The question now is which of 12 crystals with the wurtzite structure has a mean nearest-neighbour distance of 2.8181 Å, to within 0.0300 Å. I calculate the mean nearest-neighbour distance with SCAN+rVV10 in VASP, one candidate at a time.

I already know the mean atomic mass of all candidates. Here it is:

| candidate | mean atomic mass (u) |
|---|---|
| ZnO | 41 |
| CdSe | 96 |
| MnO | 35 |
| InAs | 95 |
| MgS | 28 |
| GaN | 42 |
| HgTe | 164 |
| CdTe | 120 |
| HgSe | 140 |
| HgS | 116 |
| AsS | 53 |
| CdO | 64 |

Earlier results for crystals with the wurtzite structure show that those with a higher mean atomic mass mostly have a larger mean nearest-neighbour distance. I use this to guide my choice.

1. My first choice is ZnO, with a result of 1.9653 Å.
2. Too low, then. I move to HgTe, whose mean atomic mass is higher at 164 u, and get 2.7989 Å.

That is within the tolerance, so this is the crystal I was looking for.